**Selecting one of the crystals that contain silicon by its formation energy**

The question was which of 10 crystals that contain silicon had a formation energy of -2.995 eV/atom, within 0.100 eV/atom. The formation energy was calculated with PBE+U in VASP, one candidate at a time.

The table below lists the volume per atom of the candidates, taken from earlier calculations.

| candidate | volume per atom (Å³) |
|---|---|
| SrMn2Si2O8 (P1) | 13.79 |
| CaGd3Pt2Si6 (P6/mmm) | 26.88 |
| SrNiSi2O6 (C2/c) | 11.84 |
| Gd3Pd4Si4 (Immm) | 18.40 |
| CsVSi2O6 (Pmn2_1) | 15.98 |
| GdFe6SiGe5 (Cmcm) | 14.06 |
| Mg3NiSi2O8 (Pmc2_1) | 10.58 |
| Co2Si4Pb3O14 (C2) | 12.95 |
| Ca2MnSi2O7 (P-42_1m) | 13.71 |
| Cd2FeSiO5 (P4/nmm) | 12.79 |

In choosing among the candidates, use was made of earlier results for crystals that contain silicon: those with a larger volume per atom had mostly shown a higher formation energy.

Starting with Gd3Pd4Si4, the calculation gave -0.898 eV/atom.

The result exceeded the target, and a candidate with a smaller volume per atom was chosen, Mg3NiSi2O8 at 10.58 Å³. This gave -2.951 eV/atom.

It was thus the crystal that had been looked for, with a result matching the target of -2.995 eV/atom.